Finding the strain along [111] under uniaxial stress that gives SrLiTiH6 (F-43m) a target mean nearest-neighbour distance

Calculations with PET-OMat-S+D3(BJ) in UPET are used to find out at which strain along [111] under uniaxial stress the mean nearest-neighbour distance of SrLiTiH6 (F-43m) equals 1.9494 Å, to within 0.0009 Å. The set of settings for which runs can be carried out is fixed to -3, -2, -1 and 0 %.

Starting at 0 %, the calculation returns 1.9570 Å.

The current result is too high. Since stretching a crystal usually moves its atoms apart, the next setting is chosen on the side that corrects this, which is −1 %. It gives 1.9519 Å.

Since the result moved toward the target but fell short, the next setting is −3 %, further in the same direction. It gives 1.9430 Å.

The last two results define a straight line that reaches the target at about −1.6 %. Since the closest setting available is −2 %, the next run uses it and gives 1.9474 Å.

The search ends without a setting inside the tolerance. Between −2 % and −1 %, two adjacent settings, the result passes through 1.9494 Å, yet neither run is close enough. The nearer one is −2 %, giving 1.9474 Å, and a linear estimate puts the target at roughly −1.6 %.

All of the runs from the steps above are collected here in the order they were carried out.

\begin{tabular}{lr}
\hline
strain (\%) & mean nearest-neighbour distance (Å) \\
\hline
0 & 1.9570 \\
-1 & 1.9519 \\
-3 & 1.9430 \\
-2 & 1.9474 \\
\hline
\end{tabular}